We want the pressure at which the density of Li6AlIn5 (P3m1) comes to 4.796 g/cm³, give or take 0.040 g/cm³. Calculations with PBE in VASP should tell us. The choice is restricted to the settings we can actually run, which are 0, 2.5, 5 and 10 GPa.

Starting point: 10 GPa, which gives 5.436 g/cm³. So far the result is too high. We know that pressure raises the density, so that points to 2.5 GPa as the next setting. It gives 4.817 g/cm³. The search ends here, since this is within the tolerance. Total: two runs.